The question is which of 13 crystals of space group P4/mmm reaches a formation energy of -0.8989 eV/atom, within 0.1000 eV/atom. We answer it by calculating one candidate after the other with revPBE in SIESTA.

We start from values of mean nearest-neighbour distance that were already calculated for every candidate:

```
candidate  mean nearest-neighbour distance (Å)
Al2Cu                                    2.538
Co2Cu                                    2.400
Ti2SnPbO6                                2.149
HfTaC2                                   2.282
InNi6Sn                                  2.664
TiSnPb2O6                                2.170
Zr2SnPbO6                                2.271
Hf2SnPbO6                                2.257
TiTaC2                                   2.211
FeNi                                     2.546
Al2NiCu                                  2.533
Hf3NbN4                                  2.235
Sr2MnCoO5                                2.077
```

Earlier results for crystals of space group P4/mmm show that those with a larger mean nearest-neighbour distance mostly have a higher formation energy. We use this to guide the choice.

1. Starting with Ti2SnPbO6, we obtain -2.2539 eV/atom.
2. Since we are below the target, we choose a crystal with a larger mean nearest-neighbour distance. Co2Cu, at 2.400 Å, gives 0.8312 eV/atom.
3. The last two results, joined by a straight line, reach the target at a mean nearest-neighbour distance of roughly 2.259 Å. Hf2SnPbO6, with 2.257 Å, is the nearest candidate left, and its result is -2.4550 eV/atom.
4. A linear estimate from the last two results points to a mean nearest-neighbour distance of about 2.325 Å. Of those left, HfTaC2 is nearest at 2.282 Å. It gives -0.8502 eV/atom.

The search is finished, since this crystal comes close enough to -0.8989 eV/atom. It took four runs.